### Searching crystals that contain phosphorus for a given band gap

Among 13 crystals that contain phosphorus, we seek a band gap of 0.465 eV, within 0.050 eV. Each trial is one PBE+D3(BJ) calculation in GPAW 26.7.0. A separate method, PBEsol, was used to relax the structures first. The table below lists the mean atomic mass of each candidate, known in advance.

| candidate | mean atomic mass (u) |
|---|---|
| In3As2P (P3m1) | 88 |
| Ga2In2AsP3 (Pmm2) | 67 |
| Ga4As2PN (Aem2) | 59 |
| AlGaInP3 (P3m1) | 51 |
| In8SbAs6P (Pmm2) | 95 |
| PbP6 (C2/m) | 56 |
| GaInAsP (Pmm2) | 73 |
| SiP2O7 (P6_3/m) | 20 |
| AlGa5As3P2N (Pm) | 56 |
| Al8SbAs6P (Pmm2) | 51 |
| AlGa2P2N (P3m1) | 40 |
| Al2In2SbAsP2 (Pm) | 68 |
| In6SbAs2P3 (P-4m2) | 88 |

Guide: in earlier results for crystals that contain phosphorus, the band gap is mostly smaller where the mean atomic mass is higher.

First, SiP2O7. Its band gap comes out as 6.102 eV.

The result is above the target, so we move to a higher mean atomic mass and take In3As2P, at 88 u. Result: 0.000 eV.

This is too low, so a crystal with a lower mean atomic mass comes next: GaInAsP, with a mean atomic mass of 73 u. It gives 0.366 eV.

Linear estimate from the last two results: a mean atomic mass of about 69 u. The closest remaining candidate is Al2In2SbAsP2, at 68 u. It gives 0.417 eV.

This crystal meets the tolerance and ends the search.